Screening crystals of two elements for a target density

Which of 8 crystals of two elements has a density of 5.651 g/cm³, within 0.100 g/cm³? Candidates are calculated one at a time with PBE in VASP.

The mean atomic mass of each candidate is already known:

| candidate | mean atomic mass (u) |
|---|---|
| Y3Rh (Cu3Au type) | 92 |
| HgTe (P6_3/mmc) | 164 |
| HfTe4 (Im-3m) | 138 |
| RbRu2 (P6/mmm) | 96 |
| Ga4N (P4/mmm) | 59 |
| W3Si2 (Pm-3m) | 122 |
| CdSe (P2_1) | 96 |
| CaBe (WC type) | 25 |

For crystals of two elements, the density is mostly higher where the mean atomic mass is higher, according to earlier results. The next candidate is chosen on this basis. Run 1: Y3Rh, giving 6.066 g/cm³. To lower the result, Ga4N is tried, with a lower mean atomic mass of 59 u. It gives 5.742 g/cm³. The crystal therefore meets the target 5.651 g/cm³, which completes the search.